The aim is to find the strain along [010] under uniaxial stress at which CuAu2Sn3 (C2/m) has a uniaxial stress of −0.802 GPa, within 0.090 GPa. The runs use PBEsol in VASP. The possible settings are -2, -1, +1 and +2 %. Values between them were not calculated.

The first run, at −1 %, gives −0.326 GPa. The last result was too high. In general, more stretching needs more tensile stress. This led to −2 % as the next setting, with a result of −0.829 GPa. This is close enough to the target. The search took two runs in all. Between the runs, an interpolation puts exactly −0.802 GPa at about −1.95 %.